**Finding the biaxial strain in the (0001) plane that gives Co2PBr (P-6m2) a desired density**

We ask at which biaxial strain in the (0001) plane the density of Co2PBr (P-6m2) reaches 6.264 g/cm³, within 0.006 g/cm³, and answer this with MACE-MPA-0 calculations in MACE. Runs are available at -1.5, -1, -0.5 and 0 % and at no other settings.

Our first calculation was done at −0.5 %. It yields 6.300 g/cm³. The value so far is too high. Since stretching a crystal usually lowers its density, the next run moved to 0 %, which gave 6.262 g/cm³. The run at 0 % gives 6.262 g/cm³, which meets the target, so we stop here after two runs. An interpolation between the runs places a value of exactly 6.264 g/cm³ at roughly −0.026 %.